Adjustment of the mean nearest-neighbour distance of LiNbO3 (R-3c) by biaxial strain in the (0001) plane

The following runs, performed with PBE in VASP, seek the biaxial strain in the (0001) plane that brings the mean nearest-neighbour distance of LiNbO3 (R-3c) to 2.004 Å, with a tolerance of 0.002 Å. Calculations are available only at the following settings: -1, -0.5, 0, +0.5 and +1 %.

The search begins at −1 %, where the result is 1.961 Å. So far the result is too low. It is known that stretching a crystal usually moves its atoms apart. The search therefore moves to −0.5 %, which yields 1.975 Å. The straight line defined by the last two runs meets the target at approximately +0.54 %. The next run is therefore made at +0.5 %, the nearest available setting, giving 1.999 Å. The change went the right way but fell short of the target. The setting is therefore moved further, to +1 %, where the result is 2.004 Å. The result is within the tolerance, so no further run is needed. In total, four runs were made.

For reference, all runs are summarised below in chronological order.

| strain (%) | mean nearest-neighbour distance (Å) |
|---|---|
| −1 | 1.961 |
| −0.5 | 1.975 |
| 0.5 | 1.999 |
| 1 | 2.004 |